### Degree of spin polarisation near the Fermi level across crystals that contain vanadium: searching for a target value

Out of 8 crystals that contain vanadium, the goal is one with a degree of spin polarisation near the Fermi level of 71.2 %, within 3.0 %. Candidates are calculated one after another with RPBE in SIESTA.

The table below gives the known mean atomic mass of each candidate.

```
candidate         mean atomic mass (u)
VMnO4 (Cmmm)                      28.3
VO (rock salt)                    33.5
VO2 (P4_2/mnm)                    27.6
TiVO4 (Cmmm)                      27.1
HfVCN (P4/mmm)                    63.9
Hf2Ti2VN5 (I4mm)                  57.4
VCrO4 (Cmmm)                      27.8
HfVCo4Si4 (Cmmm)                  57.8
```

A rule of thumb from earlier work on crystals that contain vanadium: where the mean atomic mass is higher, the degree of spin polarisation near the Fermi level is mostly lower. This guides the choice here.

The first candidate is VCrO4, and its degree of spin polarisation near the Fermi level comes out at 99.9 %.

Too high. A higher mean atomic mass should help, so VO is next, with a mean atomic mass of 33.5 u, and it gives 72.7 %.

So this crystal is the one, found after two runs.